# Which of the sheets that contain gallium has the wanted in-plane Young's modulus?

Among 12 sheets that contain gallium, one with an in-plane Young's modulus of 64 N/m, within 1 N/m, is wanted. The calculations are done with MACE-MPA-0 in MACE 0.3.16, candidate by candidate. We start from the mean nearest-neighbour distance of each candidate, which earlier calculations have already provided:

```
candidate     mean nearest-neighbour distance (Å)
GaS                                        2.3629
GaBiTe2Se                                  2.6439
CrGaS2Cl2                                  2.4023
Al3GaTeSeS2                                2.4341
GaIn3Se4                                   2.6211
GaSe                                       2.4853
Ga3InSe4                                   2.5252
GaTe                                       2.5913
Ga2SeS                                     2.4307
Ga4TeSeS2                                  2.4242
CrGaS2Br2                                  2.4624
Al2Ga2TeSeS2                               2.4374
```

In earlier results for sheets that contain gallium, the mean nearest-neighbour distance and the in-plane Young's modulus mostly move in opposite directions, so a larger mean nearest-neighbour distance points to a lower in-plane Young's modulus. This guides the choice. First, we calculate GaBiTe2Se. The result is 45 N/m. The value falls short of the target, so we go to a smaller mean nearest-neighbour distance. For GaSe (mean nearest-neighbour distance 2.4853 Å), the result is 64 N/m. Since this is close enough to 64 N/m, we have found the crystal and stop here after two runs.